### Worked example: which share of F replaced by Cl yields the wanted density for LiF (rock salt)

We want the share of F replaced by Cl at which LiF (rock salt) has a density of 2.70 g/cm³. A deviation of up to 0.03 g/cm³ is acceptable. The calculations use PBEsol in VASP. Runs are possible only at the settings 0, 25, 50, 75 and 100 %.

At 25 %, the calculation gives 2.38 g/cm³. The value falls short of the target. We do not yet know the direction of change, so a second run is made at 0 %. The result is 2.69 g/cm³. That completes the search. The answer is 0 %, with a value of 2.69 g/cm³, after two runs.